Which of these 10 crystals of space group Pmn2_1 that contain fluorine has a formation energy of −2.578 eV/atom, within 0.090 eV/atom? We'll check them one by one, using PBE in VASP 6.6.1.

The table below shows the volume per atom for each candidate. We have these from earlier calculations.

| candidate | volume per atom (Å³) |
|---|---|
| LiAgF2 | 13.53 |
| CaMgF4 | 11.64 |
| SrMgF4 | 13.04 |
| Mn3O2F4 | 11.85 |
| V3O2F4 | 11.63 |
| Ni3O2F4 | 10.43 |
| Fe3O2F4 | 11.94 |
| BaMgF4 | 15.52 |
| MgPbF4 | 13.72 |
| Co3O2F4 | 10.55 |

We look at earlier results for crystals of space group Pmn2_1 that contain fluorine. Those with a larger volume per atom mostly show a lower formation energy. So we choose with that in mind.

For CaMgF4, the formation energy is −3.603 eV/atom. That's our starting point.

The value is too low, so we move to a smaller volume per atom. We take Ni3O2F4 (10.43 Å³) and get −1.296 eV/atom.

Linear estimate: a volume per atom of about 11.10 Å³. Closest remaining: V3O2F4, at 11.63 Å³. Value: −2.550 eV/atom.

That is close enough to −2.578 eV/atom. We are done after three runs.